## Progress report: searching crystals of space group Immm for a given lattice parameter b

I have 13 crystals of space group Immm to choose from, and I want one with a lattice parameter b of 3.552 Å within 0.040 Å. I compute the lattice parameter b for one candidate at a time, with EAM in LAMMPS 22 Jul 2025.

The following table lists the known mean atomic mass for each candidate.

```
candidate	mean atomic mass (u)
CoNi5Pt2	93
ReW3	184
Co4Pd	68
Pt2Mo	162
WMo3	118
Cu2Pt	107
TiMo3	84
Ni4Pd	68
Pd2Pt	136
Ag2Au3	161
Co2Pd	75
Au4Pt	197
Ni2Pd	75
```

To choose the next candidate, I relied on earlier results for crystals of space group Immm: in these, a higher mean atomic mass mostly comes with a larger lattice parameter b.

The first candidate is WMo3, with a lattice parameter b of 4.469 Å.

Above target, so the next candidate is Co4Pd, with a lower mean atomic mass of 68 u. It gives 3.555 Å.

This crystal meets the target of 3.552 Å, and I stopped the search here.